We determine the pressure for which the static permittivity of GeN2 (Pa-3) equals 14.6 within 0.1, and we do so by running PBEsol calculations in the unnamed plane-wave code. Only the settings 0, 5, 10, 15 and 20 GPa are open to us for calculations.

At 0 GPa, our first run yields 15.8.

I start at one end of the range, and the result is too high. This leaves settings on one side only. With 5 GPa, the value becomes 15.1.

A straight line through the last two runs reaches the target at about 8.6 GPa. The nearest available setting is 10 GPa, which gives 14.6.

This meets the target of 14.6 within the tolerance, and the search finishes after three runs.

Here are all the runs described above, listed from first to last:

| pressure (GPa) | static relative permittivity |
|---|---|
| 0 | 15.8 |
| 5 | 15.1 |
| 10 | 14.6 |